### Target density of BaSn2PbO6 (Pmm2): search over pressure

At which pressure does the density of BaSn2PbO6 (Pmm2) reach 7.77 g/cm³, within 0.04 g/cm³? Calculations with PBE in Quantum ESPRESSO 7.5 answer this. The settings open to calculation are 0, 4, 8 and 16 GPa, and no others.

At 4 GPa the result is 7.99 g/cm³.

So far the result is too high, and because pressure raises the density, the search moves to 0 GPa: 7.75 g/cm³.

This meets the target within the tolerance. The search ends after two runs.